At which biaxial strain in the (0001) plane does the volume per atom of Al5As3P2 (R3m) hit 22.10 Å³, within 0.03 Å³? We find out by running PBE calculations in Quantum ESPRESSO 7.5. The choice is restricted to the settings we can actually run, which are -1, -0.5, 0, +0.5 and +1 %.

At +0.5 %, the first result is 22.61 Å³. So far the result is too high. We know that stretching a crystal usually gives it more volume, so that points to 0 % as the next setting. It gives 22.44 Å³. The straight line through the two most recent runs hits the target around −1.00 %. At −1 %, the nearest available setting, we get 22.10 Å³. The search ends here, since this is within the tolerance. Total: three runs.